**Tuning the density of Si4GeSn (Imm2) by biaxial strain in the (001) plane**

Looking for the biaxial strain in the (001) plane that gives Si4GeSn (Imm2) a density of 3.69 g/cm³ (within 0.01 g/cm³). Using PET-OMat-S in UPET 0.3.1. The available settings are -2.25, -1.5, -0.75 and 0 %. Nothing in between can be run.

Started at 0 %. Result: 3.62 g/cm³. So far the value is too low. We know that stretching a crystal usually lowers its density. That points to -1.5 %, which gives 3.69 g/cm³. This meets the target of 3.69 g/cm³. Done after two runs.